Find, with LDA in GPAW, the share of Se replaced by Te that gives BeSe (zinc blende) a lattice parameter a of 5.3255 Å within 0.0200 Å. Only the settings 0, 16.7, 50, 83.3 and 100 % are available for runs.

Start at 16.7 %, which gives 5.1679 Å. The value falls short of the target. A second run at 83.3 %, to find the direction, gives 5.4763 Å. A linear estimate puts the target at about 51 %, so 50 % is next and gives 5.3220 Å. This lies within the tolerance. Done after three runs.